The question is which of 11 crystals of 5 elements has a formation energy of −1.43 eV/atom within 0.10 eV/atom. To answer it, we calculate the formation energy with PBEsol in VASP 6.6.1, taking the candidates one by one. From earlier calculations we already know the mean nearest-neighbour distance of each candidate, as listed in the following table.

```
candidate	mean nearest-neighbour distance (Å)
GeSnBi2Sb2Te8 (C2/m)	3.004
ZnCd3TeSe2S (Amm2)	2.554
Cu2HgSnSeS3 (Cm)	2.347
Na8Tl2Br2Cl7F (Pm)	2.760
ZrHf2TiNb2N6 (C2)	2.174
Cs2BaSnBr2Cl4 (I4/mmm)	3.071
SrCaTaAlO6 (F-43m)	2.067
HfAl4Si2GeO14 (Cm)	1.724
BaCaSn4Pb2O12 (P4/mmm)	2.204
HfSiGePbO8 (Imm2)	1.873
HfSiGeSnO8 (P2)	1.787
```

Earlier results for crystals of 5 elements show that those with a larger mean nearest-neighbour distance mostly have a higher formation energy, and this guides our choice among the candidates.

The first candidate is HfSiGePbO8, and the calculation gives a formation energy of −2.15 eV/atom. Since the value is too low, the search turns to a larger mean nearest-neighbour distance, choosing BaCaSn4Pb2O12 (2.204 Å). It gives −1.86 eV/atom. If we draw a straight line through the last two results, the target falls at a mean nearest-neighbour distance of roughly 2.695 Å. The closest remaining candidate is Na8Tl2Br2Cl7F, at 2.760 Å, which yields −1.69 eV/atom. To raise the result, a candidate with a larger mean nearest-neighbour distance is selected: GeSnBi2Sb2Te8 (3.004 Å), giving −0.04 eV/atom. At this point the search can go no further. The rule we have followed, together with what the calculations have shown, puts the mean nearest-neighbour distance of the wanted crystal somewhere between 2.760 Å and 3.004 Å, yet none of the remaining candidates lies there. Of everything computed in the four runs, the value for Na8Tl2Br2Cl7F came closest, at −1.69 eV/atom.